The ionisation energy of 10 films that contain phosphorus is calculated one candidate at a time, with rSCAN in GPAW, until one comes within 0.030 eV of 5.766 eV. Structural relaxation preceded these calculations and was performed with PBEsol. Earlier calculations give the following values of band gap for the candidates.

```
candidate,crystal structure,film,band gap (eV)
Al2GaAsP2(010),Imm2,17.6 Å,1.3
AlGaInP3(11-20),P3m1,7.9 Å,1.6
Al4AsP3(010),Cm,7.8 Å,1.6
GaP(11-20),wurtzite,3.8 Å,2.2
Ga4Sb2AsP(010),Cm,4.1 Å,1.6
AlGa2AsP2(11-20),P3m1,5.9 Å,0.6
AlP(110),zinc blende,7.7 Å,1.7
GaAlP2(100),Pmn2_1,7.7 Å,2.2
BP(10-10),wurtzite,16.5 Å,0.6
GaInP2(11-20),R3m,8.0 Å,1.6
```

Previous results for films that contain phosphorus show band gap and ionisation energy rising together in most cases, those with a larger band gap having a higher ionisation energy. This was used to direct the search.

1. GaAlP2(100) is calculated first and gives 6.047 eV.
2. To lower the result, a candidate with a smaller band gap is selected: AlGaInP3(11-20) (1.6 eV), giving 5.769 eV.

As the result lies within the tolerance, the search ended with this crystal.